Suppose we need the in-plane stress of ZnS (zinc blende) to be -0.84 GPa, to within 0.20 GPa. At which biaxial strain in the (001) plane does that happen? Calculations with PBE in GPAW can tell us. Before you choose, check which settings are available. The calculations exist only for -2, -1, +1 and +2 %.

At +1 %, the first run comes out at 0.86 GPa. So far the value is too high. Since more stretching needs more tensile stress, the next setting should lie on the side this points to, so we try -2 %. It gives -1.87 GPa. Using a straight line through the two latest results, the estimate is about -0.9 %. The closest setting we can use is -1 %, and it yields -0.91 GPa. Since this lies within the tolerance, no further runs are needed.